The task here is to find the share of Ca replaced by Pb that brings the volume per atom of CaTe (rock salt) to 32.091 Å³, with a tolerance of 0.100 Å³. The answer comes from calculations with PBEsol using VASP 6.6.1. Calculations are available only at the following settings: 0, 25, 50, 75 and 100 %.

Our starting point is 100 %, which gives 33.418 Å³. Since the first run already sat at one end of the range of settings and its value was too high, the remaining candidates all lie on one side of it. Of these, 75 % comes next, and it gives 33.054 Å³.

If we draw a straight line through the last two results, it meets the target near 9 %. We run at 0 %, the closest setting available, and obtain 31.252 Å³. A linear estimate from the last two runs puts the target at about 35 %. The nearest setting we can use is 25 %, and it gives 32.051 Å³. This lies close enough to the target, and we stop here.